At which strain along [100] under uniaxial stress does the uniaxial stress of Ba2LaNbO6 (C2/m) come to 3.099 GPa, within 0.300 GPa? This is found out here by a series of calculations with PBEsol, carried out in the unnamed plane-wave code. It should be kept in mind that runs are possible at -2, -1, +1 and +2 % and at no other settings.

First, the calculation is run at −2 %, giving −3.198 GPa. The result obtained so far is too low. This can be corrected by using the fact that more stretching needs more tensile stress. On that basis −1 % is chosen, giving −1.571 GPa.

The next setting is found with a straight line through the last two runs, which meets the target at about +1.9 %. At +2 %, the nearest setting available, a value of 2.921 GPa is obtained. The result is close enough to the target, 3.099 GPa, and no further runs are needed. In total, three runs were made.